This search looked for the biaxial strain in the (0001) plane that brought the density of TiAlBi2O6 (R-3) to 8.376 g/cm³, with a tolerance of 0.020 g/cm³, using PBEsol in the unnamed code. The set of settings at which runs could be made was restricted to -1.2, 0, +1.2 and +2.4 %.

At 0 %, the first run gave 8.552 g/cm³.

Because stretching a crystal usually lowers its density, a result that was too high indicated which side to search next. The workflow ran +2.4 % and obtained 8.306 g/cm³.

Following a straight line through the last two points, the target was expected at about +1.7 %. The next run, at +1.2 %, gave 8.430 g/cm³.

The workflow stopped without success. Neither +1.2 % nor +2.4 %, adjacent among the available settings, gave a result within the tolerance, although the target of 8.376 g/cm³ lay between them. +1.2 % was the closer, giving 8.430 g/cm³. A linear estimate put the matching setting at about +1.7 %.